### Screening crystals of space group I-4 for a target band gap

Our goal is a crystal with a band gap of 1.4 eV, within 0.1 eV, among 11 crystals of space group I-4. With WC in SIESTA, we calculate one candidate at a time until we find one.

The table below lists the volume per atom of every candidate, taken from earlier calculations.

| candidate | volume per atom (Å³) |
|---|---|
| Ga2HgTe4 | 31.963 |
| Cu2ZnSnS4 | 19.763 |
| MgHgPb2As4 | 30.072 |
| ZrTi2SnO8 | 10.782 |
| AlGaCu2S4 | 18.526 |
| AlGaAu2S4 | 21.031 |
| ZnCu2SiS4 | 17.696 |
| AlGaAg2S4 | 21.015 |
| MgHgSn2As4 | 28.483 |
| Zr2TiGeO8 | 10.588 |
| NaGa2AgTe4 | 32.290 |

Since earlier results for crystals of space group I-4 show that those with a larger volume per atom mostly have a smaller band gap, we let the volume per atom guide our choice. The calculation for ZnCu2SiS4, our first candidate, yields 1.8 eV. Since we are above the target, the next candidate should have a larger volume per atom. We choose AlGaAg2S4, whose volume per atom is 21.015 Å³, and get 1.5 eV. This is the crystal we wanted, found after two runs.